Finding the biaxial strain in the (010) plane that gives HfTiO4 (Pmn2_1) a set mean nearest-neighbour distance

Task: find the biaxial strain in the (010) plane at which the mean nearest-neighbour distance of HfTiO4 (Pmn2_1) reaches 1.8828 Å within 0.0008 Å, using PBEsol calculations in VASP 6.6.1. Only the settings -3.6, -2.4, -1.2 and 0 % are available for runs.

First, at -3.6 %, the result is 1.8668 Å. The current value is too low. As stretching a crystal usually moves its atoms apart, -2.4 % is the setting to try next. It gives 1.8702 Å. The trend is right but too small, so -1.2 % follows and gives 1.8785 Å. Still short of the target, so the next run goes further, to 0 %, and gives 1.8829 Å. The target of 1.8828 Å is met within the tolerance, and the search stops here.